Target effective hole mass: 1.31 mₑ, within 0.09 mₑ. Candidates: 14 crystals of three elements. Calculated one by one, r2SCAN, VASP 6.6.1. Structures were relaxed beforehand with a different method, LDA.

Each candidate already has a calculated minimum direct gap. The values are below.

```
candidate          minimum direct gap (eV)
Li7TaO6 (R3)                           5.3
BaSnS2 (P2_1/c)                        2.1
ScTaO4 (I-4m2)                         3.5
SiTe2O6 (P2_1/c)                       4.2
YTaO4 (I-4m2)                          3.6
YTaO4 (P-4m2)                          3.3
Mg3ZnSe4 (P4/mmm)                      1.4
Li2SO (P6_3mc)                         0.3
In2AsP (P3m1)                          0.7
SiSe2O6 (P2_1/c)                       4.8
ZrGeO4 (Pmmn)                          1.9
WAs2O7 (P2_1/c)                        3.1
Ga5AsP4 (R3m)                          1.8
WSb2O6 (Aea2)                          1.4
```

Among crystals of three elements, earlier results link a larger minimum direct gap to a larger effective hole mass in most cases. The choice follows this. Run 1 is SiSe2O6. Its effective hole mass comes out at 2.55 mₑ. Over target, so smaller minimum direct gap next. Candidate BaSnS2, minimum direct gap 2.1 eV. Result: 0.43 mₑ. Linear estimate for minimum direct gap: 3.2 eV. YTaO4 (P-4m2) is closest among those left, with 3.3 eV. Value 1.34 mₑ. This is the crystal we were looking for. The search ends.